### Tuning the transverse strain of NbW2MoSe8 (Pmm2) by strain along [001] under uniaxial stress

Here we look for the strain along [001] under uniaxial stress at which the transverse strain of NbW2MoSe8 (Pmm2) equals 0.269 %, within 0.060 %, based on PBE+D3(BJ) calculations in VASP. Runs are available only at the following settings: -3, -1.5, +1.5 and +3 %.

At −3 %, the starting point, the result is 0.579 %. At this point the value is too high. We know that a crystal that is stretched in one direction usually shrinks across it. Following that, the next choice is +1.5 %, and the result is −0.282 %. A straight line through the last two runs reaches the target at about −1.4 %. The nearest available setting is −1.5 %, which gives 0.283 %. This is close enough to 0.269 %, so no further runs are needed.